For LaCO (C2/m), the band gap depends on the share of O replaced by S. Using LDA in VASP, we search for the share of O replaced by S that gives 2.072 eV, within 0.070 eV. The geometries used here come from an earlier relaxation with r2SCAN. Consider only 0, 25, 50, 75 and 100 %, since runs at any other setting are not possible here.

The first run, at 0 %, gives 2.906 eV.

The first value is too high, and it was obtained at an end of the range. Only one direction is left. Setting 50 % gives 2.070 eV. The result is within the tolerance of the target value, so no further run is needed. The search took two runs.